## Finding the biaxial strain in the (0001) plane that gives SiC (R3m) a chosen band gap

At which biaxial strain in the (0001) plane does the band gap of SiC (R3m) reach 1.51 eV, within 0.01 eV? We answer this with LDA calculations in VASP 6.6.1. The setting must come from the list 0, +1.2, +2.4 and +3.6 %, as these are the only values at which a run is possible.

At +1.2 %, the starting point, the calculation yields 1.60 eV. We are above the target but cannot yet tell which way to move, so we calculate at +3.6 % as well. This gives 1.42 eV.

A straight line through the last two runs reaches the target at about +2.4 %. The nearest available setting is +2.4 %, and it gives 1.51 eV. Here the result reaches the target of 1.51 eV within the tolerance, and the search ends.